The aim here is to find the strain along [001] under uniaxial stress at which SiC (zinc blende) has a volume per atom of 9.73 Å³, give or take 0.01 Å³. Each run uses Tersoff in LAMMPS. For this, the options are -2.4, -1.2, 0, +1.2 and +2.4 %, with nothing outside that list.

The first run, at 0 %, gives 9.80 Å³. The value so far is too high. Since stretching a crystal usually gives it more volume, the next run uses −2.4 %, which gives 9.69 Å³. The last two runs, joined by a straight line, suggest about −1.5 %. At −1.2 %, the nearest setting on offer, the result is 9.74 Å³. This is close enough to 9.73 Å³, and the search ends.

The table that follows gathers the runs described above, listed in the order they were made.

| strain (%) | volume per atom (Å³) |
|---|---|
| 0 | 9.80 |
| −2.4 | 9.69 |
| −1.2 | 9.74 |